We sought which of 11 crystals that contain oxygen has a density of 2.25 g/cm³, within 0.20 g/cm³, calculating the density one candidate at a time with PET-OMat-S in UPET 0.3.1.

The mean atomic mass of each candidate, which was already known, is listed in the following table.

\begin{tabular}{lrr}
\hline
candidate & structure & mean atomic mass (u) \\
\hline
SiCO4 & P-6m2 & 17 \\
Ti3GeO8 & Pmmm & 29 \\
Zn3CdSO3 & Pm & 49 \\
Sr3Mo2O7 & I4/mmm & 47 \\
Sr2HfTiO6 & Fm-3m & 50 \\
Ti2GePbO6 & I4mm & 47 \\
Zr3O & R-3c & 72 \\
HfPdO3 & R-3 & 67 \\
KBrO3 & R3m & 33 \\
ZrHfSn2O8 & P422 & 53 \\
Re3MoO12 & Cmmm & 53 \\
\hline
\end{tabular}

Among crystals that contain oxygen, a higher mean atomic mass has mostly gone with a higher density in earlier results, and the choice of candidates is guided by this.

1. A first calculation for Ti2GePbO6 gives 5.57 g/cm³.
2. Being too high, this led us to a candidate with a lower mean atomic mass, namely SiCO4 (17 u), for which the calculation gives 2.13 g/cm³.

With this result, the search has found the crystal it was looking for, after two runs.